For ZrSnSe3S (single layer), we look for the strain along the line at right angles to a shortest lattice vector under uniaxial stress at which the band gap equals 0.74 eV to within 0.01 eV. Each run uses HSE06 in VASP 6.6.1. Structures used here come from earlier relaxations with r2SCAN. Only the settings -1, 0, +1 and +2 % can be computed, and the search is restricted to them.

The search begins at +2 %, which gives 0.82 eV. Run one was made at the edge of the available settings. Its value was too high, which leaves settings on one side only. Setting +1 % comes next and gives 0.74 eV. That meets the target of 0.74 eV within the tolerance. The search ends after two runs.